**Target volume per atom of Ni2SiGe (Pmc2_1) reached through the strain along [010] under uniaxial stress**

Calculations with PBE in Quantum ESPRESSO are used to find the strain along [010] under uniaxial stress at which Ni2SiGe (Pmc2_1) has a volume per atom of 12.92 Å³, to within 0.01 Å³. No settings other than -2.25, -1.5, -0.75 and 0 % were considered in the runs.

The first calculation, at 0 %, results in 12.98 Å³. It is known that stretching a crystal usually gives it more volume. As the current value is too high, -0.75 % is run next and gives 12.92 Å³. With this, the tolerance is satisfied. In total, two runs were made.